This search varies the biaxial strain in the (0001) plane for HfTi4CN4 (R3m) until its mean nearest-neighbour distance comes within 0.0010 Å of 2.1267 Å. Each run uses PBEsol in VASP 6.6.1. Runs are possible only at -2.25, -1.5, -0.75 and 0 %.

A run at 0 % opens the search with 2.1342 Å.

The value so far is too high. Since stretching a crystal usually moves its atoms apart, the next run uses -0.75 %. It gives 2.1273 Å.

With this result inside the tolerance, the search ends. It takes two runs in all.